Problem: at which share of S replaced by Te does the mean nearest-neighbour distance of TaS2 (single layer) reach 2.527 Å, to within 0.020 Å? This is answered by calculations with PBEsol in Quantum ESPRESSO 7.5. The available settings are 0, 33.3, 66.7, 83.3 and 100 %. Runs cannot be performed anywhere else.

The first run, at 83.3 %, gives 2.628 Å. This is too high, and one run does not show which way to go, so a second run is made at 100 %. It gives 2.779 Å. Linearly, the target would lie at about 72 %. The closest setting available is 66.7 %. It gives 2.590 Å. Right direction, but not far enough. The next run, at 0 %, gives 2.457 Å. A straight line through the last two runs reaches the target at about 35 %. The nearest available setting is 33.3 %, which gives 2.517 Å. That lies within the tolerance, and the search is complete after five runs.

All the runs mentioned so far are given in the table below, in the order of calculation.

```
share replaced (%)  mean nearest-neighbour distance (Å)
83.3                                              2.628
100                                               2.779
66.7                                              2.590
0                                                 2.457
33.3                                              2.517
```